## Mean nearest-neighbour distance of NbN (I4_1md) as a function of thickness of a film with (110) faces

For NbN (I4_1md), the thickness of a film with (110) faces is sought at which the mean nearest-neighbour distance equals 2.135 Å, with a tolerance of 0.002 Å. The values are obtained from calculations with r2SCAN in VASP. Only the settings 4.1, 5.1, 6.1 and 7.1 Å are accessible to calculation.

An initial calculation at 5.1 Å yields 2.115 Å. This value is too low, and a single run does not indicate in which direction to proceed. A second run is therefore made at 7.1 Å, giving 2.135 Å. With this result the target of 2.135 Å is met within the tolerance, and the search is complete.